Our task is to locate the strain along [110] under uniaxial stress that brings the transverse strain of Li2MnFeO4 (I-4m2) to 0.4 %, within 0.1 %, by means of PBE calculations in VASP. The admissible settings for a run are -2, -1, +1 and +2 %. No other values can be treated.

A first calculation at +2 % gives a value of -0.4 %. Because a crystal that is stretched in one direction usually shrinks across it, a result that is too low tells us on which side of the current setting to look. The next run uses +1 % and yields -0.2 %. Drawing a straight line through the two most recent points, we expect the target at roughly -2.0 %. The closest setting we can use is -2 %. It gives 0.5 %. This lies within the tolerance of the target, and the search ends here after three runs.